Here is how I searched 10 crystals that contain tin for a volume per atom of 20.5 Å³, to within 0.7 Å³. Each candidate was calculated separately with LDA in VASP 6.6.1.

The mean atomic mass is already known for every candidate, and I list it below.

| candidate | mean atomic mass (u) |
|---|---|
| Mn2MoSnO7 (Cm) | 40 |
| MgSn2I3Br3 (P31m) | 98 |
| LiMg2Sn (Cm) | 44 |
| NbSn3S8 (P-3m1) | 59 |
| Nb3V3Sn2 (R32) | 84 |
| Ba6ZrSnO2 (P4/mmm) | 107 |
| TiSnTeO2 (Pmm2) | 65 |
| AuRhSn2 (P-3m1) | 134 |
| Si7GeSnC7 (P3m1) | 30 |
| LiPdSn2 (Heusler) | 88 |

For crystals that contain tin, previous results suggest that a higher mean atomic mass tends to mean a larger volume per atom, and I picked candidates accordingly.

1. I started with MgSn2I3Br3, whose volume per atom came out at 32.9 Å³.
2. The result exceeded the target, and a candidate with a lower mean atomic mass was chosen, Mn2MoSnO7 at 40 u. This gave 13.4 Å³.
3. A straight line through the last two results puts the target at a mean atomic mass of about 61 u. Of the crystals left, NbSn3S8 comes nearest (59 u), and it gave 21.3 Å³.
4. That was too high. I tried LiMg2Sn next, with a mean atomic mass of 44 u, which is lower, and found 20.7 Å³.

So this one fits, and I did not need to look further.